In5As2P3 (R3m): lattice parameter a controlled by pressure

Calculations with PW91, carried out in SIESTA, are used to find the pressure that brings the lattice parameter a of In5As2P3 (R3m) to 4.23 Å, within 0.01 Å. Calculations are available only at the following settings: 0, 1.5, 3 and 6 GPa.

A first calculation at 1.5 GPa returns 4.26 Å.

So far the result is too high, and pressure usually shortens the lattice parameters. The search therefore moves to 6 GPa, which gives 4.17 Å.

The last two runs, joined by a straight line, point to roughly 3.0 GPa. 3 GPa is the closest setting available and yields 4.23 Å.

The search is complete after three runs, since the result lies within the tolerance.